The goal is to find, among 14 crystals that contain gallium, a crystal whose band gap is 1.68 eV to within 0.10 eV. The band gap was computed with revPBE in FLEUR MaX-R8.1, candidate by candidate. The structures themselves come from an earlier relaxation with PBE, not with the method used here.

Here are the candidates with their known mean atomic mass:

| candidate | mean atomic mass (u) |
|---|---|
| GaAlSb2 (Pmn2_1) | 85 |
| Al2GaN3 (Cm) | 28 |
| GaBSbN3 (P3m1) | 41 |
| GaIn2P3 (P3m1) | 65 |
| GaInP2 (P-4m2) | 62 |
| GaInO3 (R-3) | 47 |
| GaAlN2 (R3m) | 31 |
| Sc2GaN3 (Immm) | 34 |
| ScGaO3 (R32) | 33 |
| GaP (zinc blende) | 50 |
| MnGa (P4/mmm) | 62 |
| ScAlGaInN4 (Pm) | 39 |
| GaCuO2 (P3m1) | 41 |
| Ga2O3 (R-3c) | 37 |

For crystals that contain gallium, earlier results suggest that those with a higher mean atomic mass mostly have a smaller band gap. That helps narrow down which candidate to try. First up: Ga2O3, with a band gap of 2.43 eV. That's above the target. Next is GaInO3, whose mean atomic mass is higher at 47 u, and it gives 1.59 eV. This one meets the target of 1.68 eV, so the search ends here after two runs.